### Tuning the volume per atom of AuSn (NiAs type) by pressure

We search for the pressure that brings the volume per atom of AuSn (NiAs type) to 22.42 Å³ ± 0.02 Å³, using PBEsol in VASP. The accessible settings are limited to 0, 0.5, 1, 1.5 and 2 GPa.

A first calculation at 0 GPa returns 22.54 Å³.
Because pressure lowers the volume per atom, a value that is too high points to 0.5 GPa as the next setting. That run gives 22.42 Å³.
This is within the tolerance, so the search ends after two runs.